Sought is the crystal among 9 crystals of three elements with a volume per atom of 25.636 Å³, within 0.400 Å³. The volume per atom is calculated one candidate at a time with PBE in VASP.

Each candidate is listed below together with its known mean atomic mass.

| candidate | structure | mean atomic mass (u) |
|---|---|---|
| Mn20Ni3C6 | R3m | 46.4 |
| ZrNbAg2 | Amm2 | 100.0 |
| Cu2SbBr | R-3m | 82.2 |
| Mg3ZnO4 | Amm2 | 25.3 |
| Ta2MoC3 | I4/mmm | 82.3 |
| Ga4AsP3 | P3m1 | 55.8 |
| Hf3V2Sn3 | P6_3/mcm | 124.2 |
| V3O2F4 | Pmn2_1 | 29.0 |
| La2ZnPt | P4/mmm | 134.6 |

Earlier results for crystals of three elements show that those with a higher mean atomic mass mostly have a larger volume per atom. This is used to guide the choice of candidates. For Ta2MoC3, the first candidate, the volume per atom comes out as 10.996 Å³. Since the value is too low, La2ZnPt is calculated next for its higher mean atomic mass of 134.6 u. The result is 25.662 Å³. With two runs made in total, this crystal is identified as the one sought.